Which biaxial strain in the (010) plane brings the density of BiSBr (Pnma) to 6.196 g/cm³, within 0.020 g/cm³? rev-vdW-DF2 calculations in VASP are made at several settings to find out. The available settings are limited to 0, +1.2, +2.4 and +3.6 %.

The first run, at +1.2 %, gives 6.383 g/cm³. It is known that stretching a crystal usually lowers its density. The value so far being too high, +2.4 % was chosen next and gave 6.266 g/cm³.

By a straight line through the two latest values, the target lies at about +3.1 %. At +3.6 %, the nearest setting, the result is 6.145 g/cm³. No available setting meets the target of 6.196 g/cm³. The results for the neighbouring settings +2.4 % and +3.6 % bracket it, but both lie outside the tolerance. +3.6 % comes closest, at 6.145 g/cm³. A straight line between the two results crosses the target near +3.1 %.